NbMoSe4 (single layer): setting the mean nearest-neighbour distance by way of the biaxial strain in its plane

Here the task is to find which biaxial strain in its plane gives NbMoSe4 (single layer) a mean nearest-neighbour distance of 2.5853 Å, within 0.0007 Å, and MACE-MPA-0 calculations in MACE do the work. What we have to work with is a fixed set of settings, namely 0, +0.75, +1.5 and +2.25 %.

The first run is at 0 %, and it comes out at 2.5720 Å. What we have so far is too low. Physics helps here: stretching a crystal usually moves its atoms apart. Following that, the next setting is +0.75 %, and it gives 2.5764 Å. Following a straight line through the last two results lands us near +2.27 %. Running at the closest setting, +2.25 %, we get 2.5857 Å. This lands close enough to 2.5853 Å, so we are done after three runs.